The task was to find which of 13 crystals of space group Cm that contain nitrogen has a minimum direct gap of 0.94 eV, within 0.07 eV. The minimum direct gap was calculated for one candidate at a time with PBE in Quantum ESPRESSO 7.5. Structural relaxation had been done separately, with PBEsol.

The mean atomic mass of each candidate was already known and is listed below.

```
candidate   mean atomic mass (u)
YSc3GaN5                    36.4
AlGa2N3                     34.7
Y2Sc2GaN5                   40.7
ScGa2In3N6                  51.1
Y2GaN3                      48.3
Ga3AlN4                     36.5
SiGe3Sn2N8                  42.5
AlBN2                       16.5
ScInN2                      46.9
Y2Sc3AlN6                   35.3
InB2SbN2                    47.7
YSc3InN5                    40.9
ScIn3N4                     55.7
```

The candidates were ordered using a trend found in earlier results for crystals of space group Cm that contain nitrogen: those with a higher mean atomic mass mostly had a smaller minimum direct gap. The first candidate was ScIn3N4, with a minimum direct gap of 0.77 eV. The value was below the target. ScGa2In3N6 followed, with a lower mean atomic mass of 51.1 u, and yielded 0.85 eV. A straight line through the last two results put the target at a mean atomic mass of about 45.9 u. Of the remaining candidates, ScInN2 came nearest (46.9 u) and gave 0.94 eV. The requirement was met, and no further crystals were examined.